**Finding the share of Sn replaced by Ge that sets the density of HfNiSn (half-Heusler)**

We wish to know the share of Sn replaced by Ge at which the density of HfNiSn (half-Heusler) comes to 10.636 g/cm³, give or take 0.006 g/cm³. Calculations with PBEsol, carried out in VASP, will settle the question. It should be borne in mind that the computations are limited to 0, 25, 50, 75 and 100 %.

We begin at 75 % and obtain 10.660 g/cm³. Too high so far. To learn which way the value moves, we add a run at 50 %, which yields 10.688 g/cm³. A straight line through the last two runs reaches the target at about 96 %. The nearest available setting is 100 %, which gives 10.638 g/cm³. We are within the tolerance, so the search is complete.